We seek, among 10 crystals that contain lithium, a crystal with a Debye temperature of 479.3 K. A deviation of 10.0 K is accepted. Each candidate is calculated separately with r2SCAN, using the unnamed code.

For every candidate, the mean atomic mass is already known. The table lists it.

| candidate | mean atomic mass (u) |
|---|---|
| LiRePb2O6 (Fm-3m) | 70.35 |
| LiGa (Fd-3m) | 38.33 |
| Li8TiO6 (P6_3cm) | 13.29 |
| Li2GeSe3 (Cm) | 53.90 |
| LiSc2Rh (Heusler) | 49.94 |
| Li2In4Bi2Se3S (C2) | 96.67 |
| LiRhO2 (R-3m) | 35.46 |
| Li5MoAs2N (P4/mmm) | 32.72 |
| Li5Zr2 (R-3m) | 31.02 |
| LiAlSi (P4/nmm) | 20.67 |

The choice is guided by a trend. For crystals that contain lithium, those with a higher mean atomic mass mostly show a lower Debye temperature.

We begin with Li2In4Bi2Se3S. The result is 181.5 K. This is too low. The next candidate should have a lower mean atomic mass. We take Li2GeSe3, with a mean atomic mass of 53.90 u. It gives 189.1 K. The result lies below the target. We therefore turn to a crystal with a lower mean atomic mass: Li8TiO6, at 13.29 u. Its value is 741.3 K. The last two results define a straight line. It reaches the target at a mean atomic mass of about 32.56 u. Among those left, Li5MoAs2N is closest, at 32.72 u, and gives 498.6 K. Drawing a straight line through the last two points, we expect the target at a mean atomic mass of roughly 34.27 u. We take LiRhO2 (35.46 u), the nearest remaining. The result is 477.2 K. With this result the target is met. The search ends here.